This search aims to identify, among 12 crystals of three elements, one whose minimum direct gap equals 2.003 eV within 0.080 eV. The minimum direct gap of each candidate is computed individually with PBE0@PBE in GPAW 26.7.0. The geometries were not optimized with the present method. They had been relaxed with PBE+D3(BJ) in advance.

The table below gives the known mean atomic mass of every candidate.

```
candidate  structure  mean atomic mass (u)
ZnSnO2        P2_1/m                    54
W4SeS7            Cm                    87
CdPbTe2          R3m                   144
SnSeS         P6_3mc                    77
Sn2BrN        Pmn2_1                    83
WMo3S8          Pmm2                    61
MgIn2Se4       I-42d                    81
Sn3SeS5         P3m1                    66
ZnSnO2          Pmm2                    54
Mo2SeS3           Pm                    61
GaTeCl          Pnnm                    78
Ge2CO2         I-4m2                    38
```

The choice of the next candidate is guided by earlier results for crystals of three elements, in which a higher mean atomic mass is mostly accompanied by a smaller minimum direct gap.

The first crystal taken up is GaTeCl, and its minimum direct gap is found to be 3.633 eV. Since the value exceeds the target, the next candidate should have a higher mean atomic mass. The calculation for W4SeS7, whose mean atomic mass is 87 u, gives 2.647 eV. The result lies above the target. Moving to a higher mean atomic mass, the next candidate is CdPbTe2 (144 u), which gives 1.438 eV. After three runs, the search ends without a crystal at the target of 2.003 eV. The results obtained and the search rule place the expected mean atomic mass between 87 u and 144 u, but no candidate that remains untested lies in that range. The nearest value was recorded for CdPbTe2, at 1.438 eV.